The question addressed here is at which biaxial strain in the (010) plane the in-plane stress of LaZn2 (Imma) equals 0.545 GPa to within 0.100 GPa. Calculations with PET-MAD-S 1.6 in UPET are used to answer it. The available runs are restricted to the settings -1.5, -0.75, +0.75 and +1.5 %.

The search starts at +1.5 %, where the result is 1.058 GPa.

As the current value is too high and more stretching needs more tensile stress, the search moves to +0.75 %. The result there is 0.543 GPa. The value is within the tolerance of the target, so the search stops here, after two runs in total.